### Which of the crystals that contain hydrogen has the wanted density

Our goal is a density of 2.160 g/cm³, within 0.100 g/cm³, among 9 crystals that contain hydrogen. We run PBEsol in the unnamed code on one candidate at a time.

The table below lists the mean atomic mass of each candidate, which is already known.

| candidate | structure | mean atomic mass (u) |
|---|---|---|
| Li2HIO | Pnma | 31.6 |
| BaV2H2 | P-3m1 | 48.2 |
| In2NiH4 | I4/mmm | 41.8 |
| ScVH2 | Pmmm | 24.5 |
| Ca2AsH | P4/mmm | 39.0 |
| RbKAl2H8 | Cmmm | 15.5 |
| YH3 | Fm-3m | 23.0 |
| HgPb2H6 | I4/mmm | 69.0 |
| La2YH6F3 | R-3m | 35.8 |

Among crystals that contain hydrogen, a higher mean atomic mass mostly goes with a higher density, according to earlier results. That helps us decide which candidate to try.

Our first candidate, Ca2AsH, gives a density of 3.053 g/cm³. We are above the target. The next crystal, Li2HIO, has a lower mean atomic mass (31.6 u) and gives 2.800 g/cm³. Since the result is too high, the next candidate should have a lower mean atomic mass. We take ScVH2 (24.5 u) and get 4.051 g/cm³. The result for ScVH2 breaks the rule of thumb, a reminder that the mean atomic mass is not the only factor. The search continues. To bring the result down, we choose RbKAl2H8, whose mean atomic mass of 15.5 u is lower. Its result is 2.180 g/cm³. That matches the target within the tolerance, and the search ends with this crystal.